For 12 crystals that contain selenium, a band gap of 1.28 eV is sought, within 0.05 eV. One candidate at a time is calculated, using PBE+D3(BJ) in CP2K.

For each candidate, formation energy has already been calculated. The results are given in the table.

\begin{tabular}{lrr}
\hline
candidate & structure & formation energy (eV/atom) \\
\hline
Cd3Te2Se & Cm & -0.40 \\
Na4SrSe2F2 & P4/mmm & -1.75 \\
Sn4Se3S5 & Pm & -0.43 \\
In2CdSe4 & I-42m & -0.55 \\
Cd6Te4SeS & P3 & -0.52 \\
Bi5SbSe6 & P3m1 & -0.30 \\
AlBiSe3 & R3c & -0.52 \\
GaCu2BSe4 & I-4 & -0.27 \\
Zn3Cd3HgSe7 & R3m & -0.51 \\
MgAlSe2I & P2/m & -0.72 \\
Ca2TeSe & P4/mmm & -1.91 \\
Bi4Sb4TeSe5S6 & Pm & -0.29 \\
\hline
\end{tabular}

For crystals that contain selenium, earlier results indicate that a higher formation energy mostly goes with a smaller band gap. The candidates are chosen with this in mind.

A first calculation is made for Cd3Te2Se. It gives 0.39 eV. This is too low. So a crystal with a lower formation energy is taken next: Na4SrSe2F2, with -1.75 eV/atom. It gives 1.31 eV. The crystal sought has therefore been found.